Using GPAW 26.7.0 with PBE, we search for the thickness of a film with (110) faces at which the mean nearest-neighbour distance of TaNbGa6 (Cmme) equals 2.662 Å, allowing 0.003 Å. Runs can be performed at 4.6, 6.9, 9.2 and 11.5 Å, but not at any intermediate setting.

Our first run is at 9.2 Å and gives 2.655 Å. The result falls short of the target, and with one point the direction is unclear. At 11.5 Å we obtain 2.663 Å. That result meets the target of 2.662 Å within the tolerance, and we stop after two runs.